Tuning the mean nearest-neighbour distance of SiSe2 (CdI2 type) through the biaxial strain in the (0001) plane

Target: a mean nearest-neighbour distance of 2.534 Å for SiSe2 (CdI2 type), within 0.002 Å. The biaxial strain in the (0001) plane is varied in rVV10 runs with Quantum ESPRESSO 7.5. The only available settings are 0, +0.75, +1.5 and +2.25 %.

The first run, at 0 %, gives 2.513 Å. The current result is too low. This points to +1.5 %, because stretching a crystal usually moves its atoms apart, and the run at +1.5 % gives 2.533 Å. This meets the target of 2.534 Å within tolerance, and no further runs are needed.